### SiC (wurtzite): finding the pressure that gives a chosen maximum zone-centre phonon frequency without LO shift

I looked for the pressure at which SiC (wurtzite) has a maximum zone-centre phonon frequency without LO shift of 853 cm⁻¹, allowing 1 cm⁻¹ either way, and used PBEsol in Quantum ESPRESSO for every run. The available settings are 0, 2, 4 and 6 GPa. No runs are possible between or beyond these values.

The first run, at 0 GPa, gave 828 cm⁻¹. Starting from the extreme setting gave a result below the target, so there was only one direction left to go. I moved to 2 GPa, and the result was 837 cm⁻¹. A straight line through the last two runs reaches the target at about 5.6 GPa. The nearest setting available is 6 GPa, and it gave 854 cm⁻¹. Since this lies within the tolerance, no further runs were needed. The search took three runs in total.